We have been working through 11 crystals of three elements to find one with a band gap of 0.72 eV, within 0.10 eV, by calculating the band gap of each candidate in turn with HSE06@PBE in GPAW. The geometries entering these calculations come from an earlier relaxation with rev-vdW-DF2. We started from the known mean atomic mass of all candidates, given in the table below.

```
candidate         mean atomic mass (u)
AlBN2 (P-3m1)                       16
SnPb2O3 (P2_1/m)                    97
B5SbN6 (Cm)                         22
CdSn5O6 (P4mm)                      67
In2IBr (Amm2)                      109
AlB3N4 (C2/m)                       14
MgSnO2 (Aem2)                       44
CdGeSe2 (R3m)                       86
Cd3H4O5 (P-3m1)                     35
LiPO3 (R3m)                         17
WMoSe4 (Pmma)                       99
```

Within crystals of three elements, earlier results show the mean atomic mass and the band gap moving in opposite directions for the most part, with a higher mean atomic mass mostly meaning a smaller band gap, and this informed the order of the search.

For MgSnO2, the first candidate, the band gap turned out to be 1.80 eV.

That was higher than wanted, so the search continued with CdGeSe2, which has a higher mean atomic mass at 86 u. Its result was 0.74 eV.

The target of 0.72 eV is therefore met by CdGeSe2, with a value of 0.74 eV, and two runs were needed to find it.